# Target bulk modulus within crystals that contain indium

This entry searches 8 crystals that contain indium for a bulk modulus of 144.48 GPa. A deviation of 5.00 GPa is accepted. Each candidate is calculated in turn with PBEsol in the unnamed plane-wave code.

Earlier calculations provide the mean nearest-neighbour distance for all candidates. The table gives them.

\begin{tabular}{lrr}
\hline
candidate & structure & mean nearest-neighbour distance (Å) \\
\hline
Al4GaInAs2P4 & C2 & 2.40 \\
Ba3In2O6 & I4/mmm & 2.24 \\
Al3InN4 & P-43m & 1.94 \\
LiIn2AgTe4 & I-4 & 2.74 \\
In2CuSbSe2 & I-4m2 & 2.56 \\
AlGa3In2N6 & P1 & 1.96 \\
Al2Ga3InSb6 & Cm & 2.66 \\
Y3InO6 & R3 & 2.19 \\
\hline
\end{tabular}

For crystals that contain indium, the mean nearest-neighbour distance and the bulk modulus tend to move in opposite directions. A larger mean nearest-neighbour distance usually means a lower bulk modulus. The search uses this pattern.

First, In2CuSbSe2 is calculated. It gives 53.81 GPa. The value is too low. The search moves to a smaller mean nearest-neighbour distance. For Y3InO6, with 2.19 Å, the result is 149.69 GPa. The linear estimate from the last two results is a mean nearest-neighbour distance of roughly 2.21 Å. Ba3In2O6, with 2.24 Å, is the closest of those left, and its result is 99.32 GPa. The search ends without a match. The results so far and the rule that guided the search place the wanted mean nearest-neighbour distance between 2.19 Å and 2.24 Å. No untried candidate has a mean nearest-neighbour distance in that range. The closest result was that of Y3InO6, at 149.69 GPa.